## Searching crystals that contain aluminium for a chosen elastic constant C13

Using PET-OMAD-S+D3(BJ) in UPET 0.3.1, we will calculate the elastic constant C13 of 14 crystals that contain aluminium one by one until we find one at 101.1 GPa, allowing a deviation of 4.0 GPa. Before we start, let's look at the formation energy of each candidate, as found in earlier calculations.

```
candidate    structure  formation energy (eV/atom)
Al2SbAs           P3m1                     -0.1588
GaAlSb2          I-42d                     -0.0456
AlP           wurtzite                     -0.5072
Y2Al2In3N7         R3m                     -0.8334
AlGa2As2N        I-4m2                     -0.1976
Al4GaInN6           R3                     -1.1285
AlGaIn4P6         P3m1                     -0.2199
Al2SeS           P-6m2                     -0.7388
Mg2AlAgS4        I-42m                     -1.1553
AlGa3B4P4N4      P-6m2                     -0.1711
Al2BSb2As        I-4m2                      0.1045
ScAl2GaN4         R-3m                     -1.3353
NaAlSi2N4          I-4                     -1.1739
Al2BSbAs2        I-4m2                      0.1001
```

Earlier results for crystals that contain aluminium show that those with a higher formation energy mostly have a lower elastic constant C13. We can use this to guide the choice.

We begin with Al2BSb2As. Its calculated elastic constant C13 is 57.0 GPa. This is too low, so a crystal with a lower formation energy is taken next: AlP, with -0.5072 eV/atom. It gives 47.0 GPa. The result for AlP moved away from the target, against the rule of thumb. So formation energy is not all that counts, and the search continues. Because the result is too low, we choose NaAlSi2N4, whose formation energy of -1.1739 eV/atom is lower. Its result is 171.0 GPa. A straight line through the last two results puts the target at a formation energy of about -0.7981 eV/atom. Among the crystals left, Y2Al2In3N7 comes nearest (-0.8334 eV/atom), and it gives 100.9 GPa. Here we have found the crystal we wanted, after four runs.